For Mg2C (antifluorite), we search for the thickness of a film with (110) faces that gives a surface energy of 1.510 J/m², within 0.001 J/m², using r2SCAN as implemented in VASP. We compute this quantity only at 3.8, 7.7, 11.5 and 15.3 Å.

Starting at 3.8 Å, we obtain a value of 1.327 J/m².
Because the first run sits at an extreme setting and its value falls short of the target, every remaining candidate lies on one side. The next run uses 7.7 Å and yields 1.489 J/m².
We continue in the same direction to 15.3 Å, because the last step did not go far enough, and obtain 1.513 J/m².
With the target between the values at 7.7 Å and 15.3 Å, the next run goes to 11.5 Å. It yields 1.510 J/m².
The result meets the tolerance, and no further runs are needed.